Among 15 crystals that contain cobalt, the one with a Debye temperature of 383.2 K, within 7.0 K, is sought. The Debye temperature is calculated for one candidate at a time, with EAM in LAMMPS 22 Jul 2025. Values of volume per atom from earlier calculations are available for all candidates. They are shown here.

```
candidate    structure  volume per atom (Å³)
CoNi2            P-3m1                 10.98
FeCo3Pt2          P3m1                 12.50
Co2NiCu4Pt        P4mm                 11.81
Fe2Co2Ni3Pt       Pmm2                 11.39
FeCoNiPt          P4mm                 11.85
Fe2Co3Pt3        P-4m2                 12.36
Al2CoNi           P2_1                 11.71
Fe8CoNi3         P-3m1                 11.43
Co4NiCu             Cm                 11.21
Co2Ni5Pt        I4/mmm                 11.19
Fe2Co3Ni2Pd       Pmm2                 11.75
Fe5Co2            Fmmm                 11.52
FeCo2Pd           Pmmm                 12.29
CoAgAu2           Pmm2                 15.52
CoPt            P4/mmm                 12.88
```

For crystals that contain cobalt, earlier results indicate that a larger volume per atom mostly goes with a lower Debye temperature. The candidates are chosen with this in mind. The first choice is FeCo3Pt2, with a result of 284.9 K. This is too low. So a crystal with a smaller volume per atom is taken next: Co2Ni5Pt, with 11.19 Å³. It gives 382.5 K. With this crystal, the search is complete after two runs.